The question addressed was which of 12 crystals of space group C2/m would have a band gap of 3.3 eV with a tolerance of 0.2 eV. Calculations with r2SCAN in VASP were performed on one candidate at a time. The candidates are listed below together with their mean atomic mass, which was known in advance.

```
candidate  mean atomic mass (u)
Ag2Pt3                    160.2
Al2Cu                      39.2
LaYO3                      55.2
Ge3SnTe4                  105.9
Zr2Al2O7                   31.7
KCO2                       20.8
LaCO                       55.6
ZrHfW2C4                   85.7
Y3GaCu4O8                  44.9
Pb8Se5S3                  134.3
W3Mo2                     148.7
YScGaN3                    40.9
```

The choice of candidates was guided by earlier results for crystals of space group C2/m, in which the band gap was mostly smaller where the mean atomic mass was higher.

ZrHfW2C4 was calculated first, and its band gap was found to be 0.0 eV.

As the value fell short of the target, the next candidate was KCO2, whose mean atomic mass was lower at 20.8 u. The result was 3.9 eV.

A linear estimate based on the last two results gave a mean atomic mass of about 30.8 u. The candidate Zr2Al2O7, with 31.7 u, was closest and resulted in 4.1 eV.

Contrary to the rule of thumb, the calculation for Zr2Al2O7 led away from the target. The mean atomic mass was therefore not a complete guide. As the value exceeded the target, the next candidate was LaCO, whose mean atomic mass was higher at 55.6 u. The result was 3.4 eV.

This crystal matched the target of 3.3 eV, and the search ended after four runs.